Calculations with TPSS in VASP are used to find the pressure that brings the volume per atom of GeSe (rock salt) to 21.2 Å³, within 0.1 Å³. Calculations are available only at the following settings: 0, 0.5, 1 and 2 GPa.

The run at 0 GPa comes first and gives 21.8 Å³. The value so far is too high. Since pressure lowers the volume per atom, the next run uses 0.5 GPa, which gives 21.6 Å³. Still short of the target, the next run goes further, to 1 GPa, and yields 21.5 Å³. Drawing a straight line through the last two results puts the target near 2.50 GPa. At 2 GPa, the nearest setting, the value is 21.2 Å³. The target of 21.2 Å³ is thus met within the tolerance, and the search stops here.

The runs described above are listed below in the order in which they were made.

```
pressure (GPa)	volume per atom (Å³)
0	21.8
0.5	21.6
1	21.5
2	21.2
```